Biaxial strain in the (001) plane needed to reach a target band gap for CaS (rock salt)

Using FLEUR with WC, we look for the biaxial strain in the (001) plane at which the band gap of CaS (rock salt) comes to 2.284 eV, to within 0.005 eV. Geometries come from an earlier relaxation with PBE. Runs are possible only at -1.5, -0.75, 0, +0.75 and +1.5 %.

Starting at -1.5 % yields 2.196 eV. A first run at the outermost setting fell short, giving a value that was too low. Settings on the opposite side are all that remain. At -0.75 %, the result is 2.229 eV. Following a straight line through the last two runs leads to about +0.50 %. At +0.75 %, nearest to that, the result is 2.282 eV. The target of 2.284 eV is met within the tolerance, and the search is complete after three runs.